We look among 8 films with (0001) faces that contain hafnium for one with a density of states near the Fermi level of 1.80 states/eV per atom, within 0.05 states/eV per atom. The density of states near the Fermi level is calculated for one candidate at a time, with PBE in VASP.

For each candidate, the mean nearest-neighbour distance is known from earlier calculations. The values are as follows.

```
candidate        crystal structure                     film  mean nearest-neighbour distance (Å)
HfSn2(0001)                      –  13 Å, Sn at the surface                               2.9762
Hf5Ga4Sn6(0001)                  –  13 Å, Ga at the surface                               2.8882
Hf5Sn6Pb4(0001)                  –  13 Å, Pb at the surface                               2.9699
Hf3Sb(0001)               P6_3/mmc                    7.7 Å                               3.0538
HfPd3(0001)               P6_3/mmc                   20.9 Å                               2.7670
Hf(0001)                       hcp                    7.6 Å                               3.0503
Hf5Si4Sn6(0001)                  –  13 Å, Si at the surface                               2.7917
LuHf(0001)                       –  11 Å, Hf at the surface                               3.1343
```

For films with (0001) faces that contain hafnium, mean nearest-neighbour distance and density of states near the Fermi level mostly rise together in earlier results. A larger mean nearest-neighbour distance therefore suggests a higher density of states near the Fermi level. The search begins with LuHf(0001), which gives 2.10 states/eV per atom. Too high, so a crystal with a smaller mean nearest-neighbour distance is tried: Hf(0001), at 3.0503 Å, which gives 1.80 states/eV per atom. The tolerance is met. The search is complete after two runs.